The search covers 9 crystals that contain selenium. Band gap is calculated successively with PBEsol in GPAW until a value within 0.060 eV of 0.768 eV is found. Input structures: relaxed with PBE. The candidates and their known mean atomic mass:

| candidate | mean atomic mass (u) |
|---|---|
| KFe2Se3 (Cmcm) | 64.62 |
| LiInSe2 (R-3m) | 69.93 |
| CaCu2PbSe4 (P4/mmm) | 86.28 |
| Hg6TeSe2S3 (P3m1) | 132.11 |
| LiAuSe2 (C2/c) | 90.46 |
| Pb4SeS3 (Pm-3m) | 125.49 |
| Mg4Te2SeS (Pm) | 57.93 |
| KVCu2Se4 (Ama2) | 66.63 |
| GeSeS (I2_12_12_1) | 61.22 |

Trend used for selection, valid for crystals that contain selenium: a higher mean atomic mass usually goes with a smaller band gap, according to earlier results.

The first candidate is LiAuSe2. Its band gap is 0.000 eV.

Below target. A candidate with a lower mean atomic mass is taken: Mg4Te2SeS, mean atomic mass = 57.93 u, giving 1.449 eV.

Fitting a straight line to the last two points gives a mean atomic mass of about 73.22 u. LiInSe2, at 69.93 u, is the nearest match left. It yields 0.755 eV.

The result matches 0.768 eV, so this crystal is the one sought. The search ends after three runs.